I wanted to find the thickness of a film with (110) faces at which the minimum direct gap of CdTe (zinc blende) reaches 1.40 eV, within 0.04 eV, using revPBE calculations in GPAW. I took the structures from an earlier relaxation at the PBE level. My runs are restricted to a fixed set of settings, namely 4.7, 7, 9.4 and 11.7 Å.

I started at 4.7 Å and obtained 2.23 eV. Because the first result was too high at the extreme setting, only one side of the range is left to search. I took 7 Å next and obtained 1.62 eV. The direction was right, the step too small. At 9.4 Å I obtained 1.54 eV. The last step went the right way but not far enough, so I ran 11.7 Å next. It gave 1.39 eV. The result lies within the tolerance of the target, so no further runs are needed.